Pressure required for a target density in CdF2 (fluorite)

The question was at which pressure the density of CdF2 (fluorite) reached 6.51 g/cm³, within 0.03 g/cm³. It was answered with PBEsol calculations in Quantum ESPRESSO 7.5. Runs were available for 0, 2.5, 5 and 10 GPa, and only for these.

Starting at 0 GPa, the calculation returned 6.37 g/cm³.

It is known that pressure raises the density. With the value too low, 2.5 GPa was chosen next and gave 6.51 g/cm³. With this the target of 6.51 g/cm³ was met within the tolerance, and the search stopped.